Here the aim is to adjust the strain along [001] under uniaxial stress until the band gap of PbTiO3 (P4mm) comes within 0.009 eV of 3.421 eV. Each run is a calculation with G0W0@PBE in VASP 6.6.1. The geometry of each crystal was fixed in advance by a relaxation with PBEsol. The calculations can be carried out only at the following settings: -4.5, -3, -1.5 and 0 %.

The first run, at 0 %, gives 3.554 eV. Since the first run sat at the edge of the available settings and its value was too high, the remaining settings all lie on one side. Of these, −1.5 % is tried next and gives 3.511 eV. If we draw a straight line through the last two runs, it meets the target at roughly −4.6 %. We therefore take the nearest available setting, −4.5 %, and obtain 3.368 eV. A linear estimate from the last two runs places the target near −3.4 %. The closest setting we can use is −3 %, and there the result is 3.416 eV. This completes the search: −3 % gives 3.416 eV, which meets the target. It took four runs in all.